Screening of crystals of two elements by density

Goal: find among 11 crystals of two elements one with a density of 8.98 g/cm³ within 0.30 g/cm³. Candidates are calculated one after another using HSE06 in the unnamed plane-wave code. Already available for all candidates: the mean atomic mass.

| candidate | structure | mean atomic mass (u) |
|---|---|---|
| Sc2Se3 | C2/m | 65 |
| In2Cu | I4/mcm | 98 |
| TiPd7 | Fm-3m | 99 |
| TiIr3 | Cu3Au type | 156 |
| CoGe | C2/m | 66 |
| TiSi | NiAs type | 38 |
| MgSe | rock salt | 52 |
| Cu2Ag | P4/nmm | 78 |
| NbCr2 | cubic Laves | 66 |
| Co2B | antifluorite | 43 |
| CuAg | WC type | 86 |

Known trend for crystals of two elements: mean atomic mass and density mostly rise together. The choice of candidates follows this. Candidate 1 is Sc2Se3. The calculated density is 4.47 g/cm³. That is too low. Next comes a crystal with a higher mean atomic mass: TiPd7, at 99 u. It gives 11.08 g/cm³. A straight line through the last two results puts the target at a mean atomic mass of about 88 u. CuAg comes nearest among those left, at 86 u. It gives 9.42 g/cm³. By a straight line through the last two points, the target lies at a mean atomic mass of about 83 u. The next pick is Cu2Ag (78 u), which gives 8.93 g/cm³. The target was 8.98 g/cm³. This crystal meets it. No further candidates are needed.